We searched for the share of Si replaced by Sn that brought the lattice parameter c of Si2GeN4 (P2_1/m) to 8.1234 Å, within 0.0400 Å, using MACE-MPA-0+D3(BJ) calculations in MACE. The available settings were 0, 25, 50, 75 and 100 %, and no runs were made at other values.

Starting at 25 %, the calculation returned 8.0086 Å. The value was below the target. Since a single run gave no direction, we tried 0 % next, which gave 7.7661 Å.

Since the last step had moved away from the target, the next run was at 75 %, on the opposite side. The result was 8.3861 Å. From the last two runs, a linear estimate placed the target near 43 %. We used the closest available setting, 50 %, and obtained 8.1369 Å. That result was close enough to 8.1234 Å, so the search stopped after four runs.

The following table records every run, in the sequence in which it was done.

```
share replaced (%)   c (Å)
25                  8.0086
0                   7.7661
75                  8.3861
50                  8.1369
```